This search looks among 13 crystals of space group F-43m that contain oxygen for one whose minimum direct gap equals 7.052 eV, within 0.200 eV. Candidates are calculated one after the other with PBE0@PBE in GPAW 26.7.0. The crystal structures used here were relaxed beforehand with PBE. The following table gives the mean atomic mass of every candidate, which is known in advance.

```
candidate   mean atomic mass (u)
BaCaYAsO6                     44
LaTlCdMoO6                    65
K2ZrZnO4                      37
KSrHfBiO6                     61
MgZnIn4O8                     48
CsClO4                        39
Mg4SiSnO8                     27
ZnAl4CdO8                     30
SrHfMoO6                      51
BaCaYNbO6                     46
BaCaYTaO6                     54
RbClO4                        31
SiCO4                         17
```

For crystals of space group F-43m that contain oxygen, earlier results indicate that the minimum direct gap is mostly smaller where the mean atomic mass is higher. The search uses this to decide which candidate to try.

1. For the first candidate, CsClO4, the calculation gives 7.986 eV.
2. The result is above the target. The search therefore moves to a crystal with a higher mean atomic mass, MgZnIn4O8 (48 u), which gives 3.659 eV.
3. By a straight line through the two latest results, the target lies near a mean atomic mass of 41 u. So next is BaCaYAsO6, at 44 u: 5.933 eV.

The search ends here without a match. Judging by the results so far and the rule that guided the search, the wanted crystal should have a mean atomic mass between 39 u and 44 u, yet none of the untried candidates falls in that range. The closest result came from CsClO4, at 7.986 eV.